At which thickness of a film with (110) faces does the ionisation energy of Li2S (antifluorite) reach 6.059 eV, within 0.010 eV? To answer this, we ran HSE06 calculations in VASP. For the structures, we relied on a prior relaxation with PBE. Runs exist for 4, 6.1, 8.1 and 10.1 Å and for no other settings.

We start at 8.1 Å, which gives 6.112 eV. Too high so far. To see which way the value moves, we add a run at 10.1 Å, which gives 6.158 eV. The direction was wrong. Going the other way, the next run at 4 Å gives 5.948 eV. Since the target falls between the values at 4 Å and 8.1 Å, we try 6.1 Å, which lies between the two, and get 6.055 eV. This is close enough to the target of 6.059 eV, and the search ends after four runs.